Which pressure yields the wanted band gap in Na4SiGeO6 (Cm)

At what pressure does the band gap of Na4SiGeO6 (Cm) reach 3.748 eV, within 0.020 eV? Calculations with PBE in the unnamed code answer this. Only 0, 3, 6 and 9 GPa are open to calculation.

Start at 0 GPa. This gives 3.282 eV. The result is too low, and the first run sat at the edge of the range. So only one direction is left. Running 3 GPa gives 3.464 eV. Assuming a straight line through the last two runs, the target falls at about 7.7 GPa. The nearest setting, 9 GPa, gives 3.755 eV. This is within the tolerance. The search ends.

All runs described above appear below, in order.

| pressure (GPa) | band gap (eV) |
|---|---|
| 0 | 3.282 |
| 3 | 3.464 |
| 9 | 3.755 |